**Target minimum direct gap for WMoO6 (Pc) and the shear strain between [001] and [010] that gets there**

The question is at what shear strain between [001] and [010] the minimum direct gap of WMoO6 (Pc) reaches 2.02 eV, to within 0.01 eV. It is answered by calculations with r2SCAN in VASP 6.6.1. The set-up allows 0, +1.2, +2.4 and +3.6 % only, so any answer has to come from one of these.

Starting at 0 %, the result is 2.18 eV. As the opening run used the end-most setting and the result was too high, the search can only go one way from here. +2.4 % gave 2.07 eV.

The last two runs, joined by a straight line, point to roughly +3.5 %. Running at +3.6 %, the nearest available, gives 2.02 eV. That is near enough to 2.02 eV. Search finished after three runs.